Our goal was a change in volume per atom of -7.2 %, within 0.2 %, for In3Ag2Au3Pd4 (P-3m1). The question was which pressure gave this, and we found out by calculation with r2SCAN in VASP 6.6.1. We restricted ourselves to 3, 6, 9 and 12 GPa, because no calculations could be carried out at any other setting.

We started at 3 GPa and got -2.1 %. We had started at one end of the range, and the result there was already too high. Because no setting lay further out on that side, the search could only continue in the other direction. The next run used 6 GPa and returned -3.9 %. A linear estimate from the last two runs put the target near 11.5 GPa. We used 12 GPa, the closest setting we could take, and obtained -7.1 %. This was within the tolerance, so the search stopped here.